For 13 crystals that contain aluminium, the band gap is not yet known. The crystal that reaches 1.3 eV, within 0.1 eV, is located by calculating the candidates successively with MS2 in GPAW 26.7.0. These calculations start from structures that had been relaxed with PBE.

The following table gives the mean atomic mass of every candidate, which is available beforehand:

| candidate | mean atomic mass (u) |
|---|---|
| AlGa2SbP2 (P3m1) | 58.36 |
| AlGa2BAs4 (Pm) | 59.62 |
| LaAl4 (I4/mmm) | 49.37 |
| AlGa5As5P (Pm) | 65.10 |
| Al3Ag (Cu3Au type) | 47.20 |
| InAlN2 (Pmn2_1) | 42.45 |
| La2AlPt4Si2Ge (P4mm) | 121.39 |
| Al2O3 (R-3) | 20.39 |
| Al2AsP (C2) | 39.96 |
| AlN (zinc blende) | 20.49 |
| AlGaBP3 (P3m1) | 33.41 |
| AlCuAsBr (I2_12_12_1) | 61.34 |
| Al4As3P (Amm2) | 45.46 |

Within crystals that contain aluminium, earlier calculations show that a smaller band gap mostly accompanies a higher mean atomic mass. Candidates are chosen with this in mind.

1. The first candidate is LaAl4, for which the band gap comes out as 0.0 eV.
2. Since the value is too low, AlGaBP3 is calculated next, its mean atomic mass (33.41 u) being lower. The result is 1.2 eV.

Its value lies within the tolerance, and this crystal is accordingly the one that was sought. The search required two runs.